## Tuning the volume per atom of GeC (wurtzite) by pressure

We search for the pressure that brings the volume per atom of GeC (wurtzite) to 11.93 Å³. The tolerance is 0.02 Å³. All runs use WC in SIESTA. Calculations can be done for 0, 1.5, 3 and 4.5 GPa and for no other setting.

The search begins with a run at 1.5 GPa, which gives 12.04 Å³.

The value so far is too high. We know that pressure lowers the volume per atom. This points to 3 GPa as the next setting. It gives 11.93 Å³.

This result meets the target. The search stops after two runs.